Goal: find the pressure at which CaS (rock salt) has a Grüneisen parameter of 1.46, within 0.01. We use PBEsol calculations in Quantum ESPRESSO 7.5. The data set covers 0, 1, 2, 3 and 4 GPa and no other settings.

The first run, at 3 GPa, gives 1.37. This is too low. One run does not show which way to go, so a second run is made at 4 GPa. It gives 1.34. Drawing a straight line through the last two results puts the target near 0.0 GPa. The closest setting we can use is 0 GPa. The result is 1.46. This is close enough to 1.46. The search is complete.

Each run described above appears in the table below, in order.

| pressure (GPa) | Grüneisen parameter at 300 K |
|---|---|
| 3 | 1.37 |
| 4 | 1.34 |
| 0 | 1.46 |